The task is to pick out, from 11 crystals that contain carbon, a crystal whose maximum zone-centre phonon frequency without LO shift is 506.73 cm⁻¹ within 9.00 cm⁻¹. Candidates are run one after another with LDA in SIESTA.

Previously calculated mean nearest-neighbour distance per candidate:

```
candidate  structure  mean nearest-neighbour distance (Å)
MoSiC2         P-4m2                                 1.93
Ti3CN2         P-3m1                                 2.10
MoC          WC type                                 2.17
MgGeSeC          R3m                                 2.09
VSbC2            R3m                                 1.99
In2CS           P3m1                                 2.26
TaSiC2           R3m                                 1.95
MgPbSeC          R3m                                 2.32
CdCN2           R-3m                                 1.52
TaC         P6_3/mmc                                 2.11
Ti2AlC      P6_3/mmc                                 2.27
```

Within crystals that contain carbon, earlier results suggest that a larger mean nearest-neighbour distance mostly means a lower maximum zone-centre phonon frequency without LO shift. Candidates picked with that in mind.

First candidate: MoSiC2, maximum zone-centre phonon frequency without LO shift 735.86 cm⁻¹. That is above the target. Moved to a larger mean nearest-neighbour distance with Ti3CN2, at 2.10 Å. Result: 678.71 cm⁻¹. Result above target. Next candidate MoC, whose mean nearest-neighbour distance of 2.17 Å is larger. It gives 631.94 cm⁻¹. Since the last result is too high, tried In2CS (a larger mean nearest-neighbour distance, 2.26 Å) and got 546.07 cm⁻¹. Linear estimate from the last two results: target near a mean nearest-neighbour distance of 2.30 Å. Closest remaining candidate is MgPbSeC (2.32 Å). Result: 512.15 cm⁻¹. This crystal meets the target of 506.73 cm⁻¹. Search ended after five runs.